We look for the share of Ga replaced by Al that brings the density of Ga8Te3Se3S2 (Pm) to 5.01 g/cm³, allowing a deviation of 0.07 g/cm³. Each run uses PBE+D3(BJ) in GPAW. Only the settings 0, 25, 62.5, 87.5 and 100 % are available for the runs, so the answer has to be one of these.

At 25 %, the first calculation gives 4.65 g/cm³. This is too low, and a single run does not show which way to go, so a second run is made at 0 %. It gives 4.99 g/cm³. This is within the tolerance of the target, so the search ends here.